This search looked for the shear strain between [110] and [001] at which ZrVAl6 (P4/mmm) had a mean nearest-neighbour distance of 2.740 Å, within 0.001 Å. All runs used PBEsol in VASP. Calculations were possible only at 0, +0.75, +1.5 and +2.25 %, so the search was restricted to these settings.

Starting at 0 %, the calculation returned 2.751 Å.

The opening run sat at one end of the range of settings, and its result was too high. That left settings on one side only, and the run at +1.5 % that followed gave 2.740 Å.

The value fell within the tolerance around the target of 2.740 Å, which ended the search.